The aim is to find, among 12 crystals of space group P6/mmm, a crystal whose longitudinal speed of sound is within 0.10 km/s of 4.27 km/s. Each candidate is calculated in turn with PBEsol in VASP. Values of mean nearest-neighbour distance for all candidates, taken from earlier calculations, are as follows.

```
candidate  mean nearest-neighbour distance (Å)
SrGa2                                     2.79
CaPt5                                     2.73
SrAl2                                     2.91
LaAg3B2                                   2.45
NiSn                                      2.61
TaAl2                                     2.64
Hf3AlB8                                   2.01
Hf3TaB8                                   2.02
LiPt5                                     2.69
SrIn2                                     3.11
ThCu2                                     2.68
Li2Pt                                     2.48
```

For crystals of space group P6/mmm, earlier results indicate that the longitudinal speed of sound is mostly lower where the mean nearest-neighbour distance is larger. This guides the choice. The first candidate, Hf3TaB8, gives 7.20 km/s. Being too high, the result calls for a larger mean nearest-neighbour distance. CaPt5, with 2.73 Å, gives 4.40 km/s. Linearly, the last two results point to a mean nearest-neighbour distance of about 2.76 Å. Among the remaining candidates, SrGa2 (2.79 Å) is closest. It gives 4.29 km/s. This is the crystal sought, and the search ends.